# Screening crystals that contain scandium by band gap

The task is to identify which of 9 crystals that contain scandium has a band gap within 0.10 eV of 3.09 eV, calculating the band gap with PBEsol in VASP 6.6.1 for one candidate at a time. The candidates and their mean nearest-neighbour distances, as obtained in earlier calculations, are as follows.

| candidate | structure | mean nearest-neighbour distance (Å) |
|---|---|---|
| ScAlGaInN4 | Imma | 2.1256 |
| Ca2ScNbO6 | I4/m | 2.0741 |
| NaLaScNbO6 | C2/m | 2.0840 |
| ScTi6Ta | P-6m2 | 2.8643 |
| YScGa2N4 | Cmmm | 2.2218 |
| ScTaPb2 | Amm2 | 2.9416 |
| KScS2 | R-3m | 2.7202 |
| Cs2ScAgF6 | Fm-3m | 2.2908 |
| ScAgO2 | I4_1/amd | 2.1274 |

Earlier results show a trend for crystals that contain scandium. Those whose mean nearest-neighbour distance is larger mostly have a smaller band gap, and this guides the selection.

For YScGa2N4, the first candidate, the band gap comes out at 0.00 eV. The result falls short of the target. Moving to a smaller mean nearest-neighbour distance, we take NaLaScNbO6 (2.0840 Å), which gives 3.06 eV. This crystal fits the requirement within the tolerance, which completes the search after two runs.